Matching a target band gap across crystals of four elements

We search 13 crystals of four elements for one with a band gap of 0.671 eV, within 0.100 eV, and calculate each candidate in turn with r2SCAN in GPAW. For each candidate, we already know the formation energy from previous calculations. The table collects these values.

| candidate | formation energy (eV/atom) |
|---|---|
| TiV2RuO6 (R3) | −2.387 |
| Ge6Sn2TeSe7 (Pm) | −0.206 |
| ZrTi2MoC4 (C2/m) | −0.770 |
| HfTa4NbSi12 (I222) | −0.470 |
| Zn2Cd3HgTe6 (Cm) | −0.491 |
| MgGeSbAs (Ama2) | −0.172 |
| Zr2TiMoSi8 (Amm2) | −0.466 |
| LaY2AlO6 (R3) | −3.511 |
| ZrTi2Pb3O9 (Pm) | −2.583 |
| TaCd2SbAs4 (Pmm2) | −0.029 |
| Si3GeSnPb3 (Cm) | 0.285 |
| Ca2GaCuSe4 (I-42m) | −1.200 |
| AlGaInSb3 (Cc) | −0.253 |

Earlier results for crystals of four elements show that those with a higher formation energy mostly have a smaller band gap. We use this to guide the choice.

We start with MgGeSbAs, which gives 0.000 eV. Too low, so we pick ZrTi2MoC4, with a lower formation energy of −0.770 eV/atom, and get 0.000 eV. The result is too low. Next comes Ca2GaCuSe4, whose formation energy is lower at −1.200 eV/atom, and it yields 1.140 eV. After three runs, no remaining candidate has a formation energy between −1.200 eV/atom and −0.770 eV/atom, which is where the results and the search rule put the wanted crystal. The closest result comes from Ca2GaCuSe4, with 1.140 eV.